**Tuning the volume per atom of TiO2 (I4_1/amd) by biaxial strain in the (110) plane**

For TiO2 (I4_1/amd), which biaxial strain in the (110) plane gives a volume per atom of 11.35 Å³ within 0.01 Å³? Calculations with PBEsol in VASP decide. Restriction: the setting is limited to -1, -0.5, 0, +0.5 and +1 %.

First result, at +0.5 %, is 11.40 Å³. The value so far is too high. Since stretching a crystal usually gives it more volume, the next setting is -0.5 %, on the side this indicates. It gives 11.29 Å³.

A straight line through the last two runs reaches the target at about +0.05 %. The nearest available setting is 0 %, which gives 11.35 Å³. This is within the tolerance, and the search ends.